Pressure as a control on the c-axis lattice thermal conductivity at 300 K of Ba2SnO4 (I4/mmm)

Using PBEsol in VASP, the pressure is varied until the c-axis lattice thermal conductivity at 300 K of Ba2SnO4 (I4/mmm) lies within 0.06 W/(m K) of 4.79 W/(m K). Only the settings 0, 1.5, 3 and 4.5 GPa were available for the runs.

Starting at 0 GPa, the calculation gives 3.91 W/(m K).

Starting at the edge of the range produced a result that was too low. The search therefore continues on the one remaining side with 1.5 GPa, for which the calculation gives 4.39 W/(m K).

Drawing a straight line through the last two results puts the target at about 2.8 GPa. Of the available settings, 3 GPa is nearest, and it gives 4.83 W/(m K).

That result lies close enough to 4.79 W/(m K), so no further run is needed.

Below, the runs are collected in the order in which they were performed.

```
pressure (GPa)  c-axis lattice thermal conductivity at 300 K (W/(m K))
0                                                                 3.91
1.5                                                               4.39
3                                                                 4.83
```